Which of 11 crystals of space group R3 has a formation energy of −0.88 eV/atom, within 0.09 eV/atom? The formation energy is calculated with MACE-MPA-0 in MACE for one candidate at a time.

From earlier calculations, the volumes per atom of the candidates are as follows.

```
candidate    volume per atom (Å³)
Y2GaInO6                   13.197
NiPd3Si4                   13.450
Li2NbAsO6                  10.848
Al3GaS6                    17.904
CeTaPb2O6                  16.344
MgHgSi2O6                  10.195
Pd4Te5S3                   22.236
Al4GaIn3O12                10.280
PdPt3BiSb7                 23.939
Y3AlO6                     13.014
Li2BiAsO6                  11.426
```

Previous results for crystals of space group R3 show volume per atom and formation energy rising mostly together, those with a larger volume per atom having a higher formation energy. This guides the selection.

First, CeTaPb2O6 is calculated. Its formation energy comes out as −2.44 eV/atom. The result is too low. The next candidate therefore has a larger volume per atom: Pd4Te5S3, at 22.236 Å³, which gives −0.25 eV/atom. To bring the value down, a crystal with a smaller volume per atom is needed. Al3GaS6, with 17.904 Å³, gives −0.87 eV/atom. This crystal meets the target, and the search ends after three runs.